# Biaxial strain in the (010) plane as a handle on the mean nearest-neighbour distance of ZrHf2TiO8 (Cm)

The question here is which biaxial strain in the (010) plane brings the mean nearest-neighbour distance of ZrHf2TiO8 (Cm) to 1.979 Å, with a tolerance of 0.002 Å. The runs were done with PBEsol in VASP. Runs are possible only at the following settings: -3, -2, -1 and 0 %.

Our first run is at 0 %. It yields 2.001 Å. Our value is too high. It is known that stretching a crystal usually moves its atoms apart. Following that, we try -1 % and obtain 1.991 Å. A straight line through the last two runs reaches the target at about -2.2 %. The nearest available setting is -2 %, which gives 1.980 Å. This result is close enough to 1.979 Å, so we stop here.